Among 9 crystals of space group Fm-3m, we want one with an effective electron mass of 0.690 mₑ, accepting a deviation of up to 0.020 mₑ. The candidates are run one by one with mBJ in VASP. The crystal structures were relaxed beforehand with PBE, a different method from the one used for these values.

Earlier calculations already give the minimum direct gap for every candidate. These values are collected here.

```
candidate  minimum direct gap (eV)
CsRbCd2F6                      6.3
YF3                            7.0
Ba2TiPbO6                      1.8
ScTaGe2O6                      2.6
Ba2TiSnO6                      3.1
BiF3                           5.3
Sr2HfTiO6                      3.6
NaYZr2O6                       3.2
Cs2KInF6                       8.3
```

Among crystals of space group Fm-3m, a larger minimum direct gap has mostly gone together with a larger effective electron mass in earlier results. That trend helps decide which candidate to try next. For the first candidate, YF3, the result is 1.229 mₑ. Too high. We therefore moved to a smaller minimum direct gap and took Ba2TiSnO6, with 3.1 eV. It yields 0.456 mₑ. From a linear estimate through the last two points, the target corresponds to a minimum direct gap near 4.3 eV. The closest candidate left is Sr2HfTiO6, at 3.6 eV, which yields 0.942 mₑ. Drawing a straight line through the last two results, we expect the target at a minimum direct gap of roughly 3.3 eV. NaYZr2O6, with 3.2 eV, is the nearest remaining candidate and gives 0.676 mₑ. We stop with NaYZr2O6, whose result of 0.676 mₑ is close enough to 0.690 mₑ. It took four runs.